### A crystal with a chosen volume per atom among crystals of three elements

The task is to find which of 12 crystals of three elements has a volume per atom of 30.1 Å³, within 0.6 Å³. The volume per atom is calculated for one candidate at a time, with PBE in VASP.

For all candidates, the mean atomic mass is known in advance. The values follow.

| candidate | mean atomic mass (u) |
|---|---|
| Y2ScAs3 (P-6m2) | 74.59 |
| Ti2TeS (P6_3/mmc) | 63.85 |
| LiGe6As8 (Fm-3m) | 69.47 |
| ZnInO (P-6m2) | 65.40 |
| ZnBe4Te (F-43m) | 38.17 |
| GeSnTe3 (P1) | 114.83 |
| Hf2SnTe6 (P-31m) | 137.92 |
| Ag2SiAs2 (P6/mmm) | 78.73 |
| ScPtCl4 (P4/mmm) | 63.64 |
| B2SbI3 (P4mm) | 87.35 |
| InBSe2 (P4/mmm) | 70.89 |
| ZrBr2Cl (P6/mmm) | 71.62 |

Earlier results cover crystals of three elements. In them, a larger volume per atom usually accompanies a higher mean atomic mass. That trend guides which candidate comes next.

1. The search starts with Y2ScAs3. The result is 23.0 Å³.
2. The result is below the target. So a crystal with a higher mean atomic mass comes next: B2SbI3, at 87.35 u. It yields 30.1 Å³.

The match is found. The search ends here, after two runs.